The search is for a crystal among 11 crystals with the Heusler structure that contain molybdenum whose Fermi velocity is 3.88 ×10⁵ m/s within 0.20 ×10⁵ m/s. Calculations with PBE in VASP are done for one candidate at a time.

From earlier calculations, volume per atom is available for every candidate and is given in the table below.

| candidate | volume per atom (Å³) |
|---|---|
| AlRu2Mo | 14.3 |
| Ti2PtMo | 15.5 |
| AlFe2Mo | 12.5 |
| Ta2CoMo | 15.7 |
| NbWMo2 | 16.3 |
| AlNi2Mo | 12.9 |
| RuWMo2 | 15.5 |
| Ta2OsMo | 16.4 |
| TaWMo2 | 16.4 |
| NbAlMo2 | 16.1 |
| TiRe2Mo | 15.2 |

The choice was guided by a trend seen in earlier results for crystals with the Heusler structure that contain molybdenum: a larger volume per atom mostly comes with a higher Fermi velocity.

1. For Ta2OsMo, taken as the first candidate, 5.21 ×10⁵ m/s is obtained.
2. This is too high, so a crystal with a smaller volume per atom is taken next: TiRe2Mo, with a volume per atom of 15.2 Å³. It gives 4.10 ×10⁵ m/s.
3. As the result is above the target, AlRu2Mo was chosen next for its smaller volume per atom (14.3 Å³). This gives 2.40 ×10⁵ m/s.

No crystal meeting the criterion was identified in three runs. The required volume per atom is estimated to lie between 14.3 Å³ and 15.2 Å³, judging from the results obtained and the rule followed in the search. None of the candidates not yet computed has a value in that range. The best result was recorded for TiRe2Mo: 4.10 ×10⁵ m/s.